# A target electron affinity among films that contain boron

Calculations with WC in GPAW search 9 films that contain boron for an electron affinity of 4.245 eV, within 0.020 eV. One candidate is calculated at a time. Structure relaxation was done earlier, with PBEsol.

Earlier calculations provide the band gap of all candidates. They are collected in the table below.

```
candidate       crystal structure                     film  band gap (eV)
AlBN2(11-20)                 P3m1                    5.7 Å           2.37
GaBSb2(11-20)                 R3m                    4.0 Å           0.99
GaBSbAs(11-20)                R3m                    7.7 Å           0.56
B3AsP2(110)                     –  10 Å, As at the surface           0.43
BP(10-10)                wurtzite                    8.3 Å           0.71
BN(110)               zinc blende                    5.1 Å           2.45
B3P2N(110)                      –   10 Å, N at the surface           0.66
B2CS(11-20)                   R3m                    8.7 Å           0.55
AlBPN(11-20)                  R3m                    9.5 Å           0.96
```

Earlier results for films that contain boron suggest a rule. A larger band gap mostly comes with a smaller electron affinity. Candidates were chosen with this in mind.

First, B3AsP2(110) is tried. It gives an electron affinity of 4.779 eV. The result is too high. The next crystal, GaBSb2(11-20), has a larger band gap of 0.99 eV. It yields 3.920 eV. The last two results define a straight line. It reaches the target near a band gap of 0.78 eV. BP(10-10), with 0.71 eV, is closest. It yields 4.245 eV. This crystal is therefore the one sought.